# Search over strain along [1-100] under uniaxial stress for a target volume per atom in Pd3P2S8 (P-3m1)

For Pd3P2S8 (P-3m1), we vary the strain along [1-100] under uniaxial stress until the volume per atom matches 23.1 Å³ within 0.1 Å³. All runs use rev-vdW-DF2 in CP2K 2026.2. The available settings are limited to -3, -1.5, 0, +1.5 and +3 %.

A first run at 0 % gives a value of 22.7 Å³. We know that stretching a crystal usually gives it more volume. As the present value is too low, the search continues with +3 % and obtains 23.1 Å³. The search therefore ends after two runs, since the result falls within the tolerance.